Which biaxial strain in the (001) plane brings the strain normal to the plane of W3MoO12 (P4/mmm) to 0.15 %, give or take 0.01 %? The answer comes from SevenNet-0 calculations in SevenNet. No values are stored for settings other than -1, -0.5, +0.5 and +1 %.

At -0.5 %, the starting run gives 0.07 %.

So far the result is too low, and a crystal that is stretched in a plane usually gets thinner across it. This points to -1 % as the next setting. It gives 0.15 %.

Since this lies within the tolerance of the target, no further runs are needed.